### Finding the pressure that gives Ir (fcc) the wanted density

Goal: a density of 22.471 g/cm³ for Ir (fcc), within 0.040 g/cm³, by tuning the pressure. Calculations: PBE in SIESTA 5.4.2. My runs have to be done at one of 0, 4, 8 and 12 GPa.

The first run, at 0 GPa, gives 22.020 g/cm³.

Result is too low. From physics, pressure raises the density. Next I ran 8 GPa, and it gave 22.482 g/cm³.

This is within tolerance, so the search ends after two runs.